Task: among 11 crystals of space group Cmmm, find one with a density of 8.9 g/cm³, within 0.2 g/cm³. Method: PET-OMat-S. Program: UPET. One candidate per run.

The table gives the known mean atomic mass of each candidate.

| candidate | mean atomic mass (u) |
|---|---|
| CoIr2Sn3 | 133 |
| LiFeF4 | 23 |
| ZrSnTe4 | 120 |
| Hf4TlSn2 | 165 |
| VMoSi2 | 51 |
| MnCr5 | 52 |
| WMoSi4 | 65 |
| YRh2ReSi2 | 90 |
| HfNbO4 | 56 |
| ZrHfTi6Si8 | 49 |
| Pt2PbO3 | 108 |

Earlier results for crystals of space group Cmmm show a trend. Those with a higher mean atomic mass mostly have a higher density. This guides the choice of candidates.

Pt2PbO3 is calculated first. The density is 11.3 g/cm³. Above the target. Next candidate: HfNbO4, with a lower mean atomic mass of 56 u. Result: 7.4 g/cm³. A straight line through the last two results puts the target at a mean atomic mass of about 76 u. Closest among those left is WMoSi4 (65 u), which gives 8.0 g/cm³. A straight line through the last two results puts the target at a mean atomic mass of about 79 u. Of the candidates left, YRh2ReSi2 comes nearest with 90 u, and it gives 9.0 g/cm³. The result is within the tolerance. This crystal is the answer. The search took four runs.